# Search of point defects in crystals that contain tungsten for a wanted change in volume per atom

Here the task is to pick, out of 11 point defects in crystals that contain tungsten, one whose change in volume per atom is -0.526 %, within 0.100 %. Each candidate is run separately with PBE+D3(BJ) in VASP.

Here is the distance to the site's neighbours for each candidate, taken from earlier calculations:

```
candidate  crystal structure                                                                defect  mean distance to neighbours (Å)
NbWTe2Se2               P3m1                                            Mo-doped, cell of 24 atoms                           2.6407
WMoSe2S2                P3m1  Bi-doped, +1.5% biaxial strain in the (0001) plane, cell of 24 atoms                           2.8675
VWTe2S2                P-6m2                                                                25% Sb                           2.8250
NbWMo2Se8               P3m1                                                              16.7% Al                           2.5812
W2SeS3                  P3m1                                                              5.56% Cl                           2.5007
W3MoTe8                   Pm                                                              6.25% As                           2.6216
NbWSe2S2               P-6m2                                                                 25% P                           2.4111
W2TeS3                   R3m                                            Ga-doped, cell of 24 atoms                           2.5784
W4SeS7                    Pm                                                               14.3% P                           2.4232
TaWS4                  P-6m2                                            As-doped, cell of 24 atoms                           2.6376
WMoSe4                 P-3m1                                            Cl-doped, cell of 36 atoms                           2.4885
```

To pick the next candidate, it helps that earlier results for point defects in crystals that contain tungsten show the change in volume per atom mostly rising with the distance to the site's neighbours: a larger distance to the site's neighbours tends to mean a larger change in volume per atom. For Ga-doped W2TeS3, the first candidate, the calculation gives 1.915 %. With the last result too high, NbWSe2S2 with 25% P follows (distance to the site's neighbours 2.4111 Å, which is smaller), and it gives -2.622 %. A straight line through the last two results puts the target at a distance to the site's neighbours of about 2.4884 Å. Of those left, Cl-doped WMoSe4 comes nearest (2.4885 Å), and it gives -0.516 %. With that, the search is over, since this crystal meets the target within tolerance.